For H5C9Cl (P-1), which pressure gives a minimum direct gap of 1.12 eV, within 0.02 eV? We answer this with calculations in VASP 6.6.1, using r2SCAN+rVV10. Before these calculations, the structures were relaxed with r2SCAN+D3(BJ). A run may be requested at 0, 2, 4 and 6 GPa, but not at any other setting.

The first run, at 4 GPa, gives 1.00 eV.

That is too low, and one run does not show which way to go, so a second run is made at 6 GPa. It gives 0.92 eV.

The last step went the wrong way, so the next run is at 0 GPa, on the other side. It gives 1.26 eV.

Drawing a straight line through the last two results, we expect the target at about 2.5 GPa. The nearest setting we can use is 2 GPa. It gives 1.11 eV.

The value lies inside the tolerance, so the search finishes with four runs.